### Setting the lattice parameter b of PtSi (Pnma) by way of the pressure

The aim is to find the pressure at which PtSi (Pnma) has a lattice parameter b of 3.55 Å, to within 0.01 Å. The runs use r2SCAN in the unnamed code. The available settings are 0, 3, 6 and 12 GPa, and no others.

The search begins at 0 GPa, with a result of 3.61 Å. We are too high at the moment. Since pressure usually shortens the lattice parameters, 6 GPa is the sensible next step. It comes out at 3.57 Å. The last step helped but fell short, so we go on to 12 GPa, which gives 3.54 Å. Good enough. The search is finished.